## Choice of biaxial strain in the (10-10) plane for a target in-plane stress of NiTe2 (CdI2 type)

Runs with PBE+D3(BJ) in VASP determine at which biaxial strain in the (10-10) plane the in-plane stress of NiTe2 (CdI2 type) comes to -2.0 GPa, within 0.2 GPa. The available settings are limited to -1.5, -0.75, +0.75 and +1.5 %.

Starting at -0.75 %, the result is -0.9 GPa. Because more stretching needs more tensile stress, a value that is too high points to the next setting, -1.5 %. It gives -1.9 GPa. This is within tolerance of the target, -2.0 GPa, and the search ends after two runs.